One by one, 15 crystals of three elements can be calculated with HSE06@PBE in GPAW 26.7.0. The question is which of them has a band gap of 7.18 eV, within 0.30 eV. Before these calculations, the crystal structures were relaxed with r2SCAN.

The mean atomic mass of every candidate is already known and listed below.

```
candidate	mean atomic mass (u)
HfGe2N4 (Pm)	54
In2CdS4 (Ama2)	67
NaAgF2 (P3m1)	42
LiBiI4 (Imma)	121
KCaF3 (cubic perovskite)	27
CdGeP2 (I-42d)	62
Mg3Zn5Se8 (Pm)	64
CaClF (P6_3/mmc)	32
Ba2NF (P-3m1)	77
AlGa7N8 (Cm)	39
AlIn2As3 (Imm2)	80
Ge3Te2Se (P-3m1)	92
Pb8Se5S3 (Pmm2)	134
MgBe3Te4 (P-43m)	70
Ca2PBr (P-6m2)	48
```

Within crystals of three elements, earlier results link a higher mean atomic mass to a smaller band gap in most cases. That link steers the choice.

Calculated first, LiBiI4 yields a band gap of 2.35 eV. The result is too low. Aiming higher, we pick a candidate with a lower mean atomic mass, namely HfGe2N4 with 54 u, and obtain 2.92 eV. The value falls short, which calls for a lower mean atomic mass. Next comes KCaF3, with 27 u, and it yields 8.43 eV. If the last two results are joined by a straight line, the target falls at a mean atomic mass of roughly 33 u. Of the remaining crystals, CaClF (32 u) is nearest, and it yields 7.25 eV. The value lies within the tolerance, which makes this crystal the answer to the search.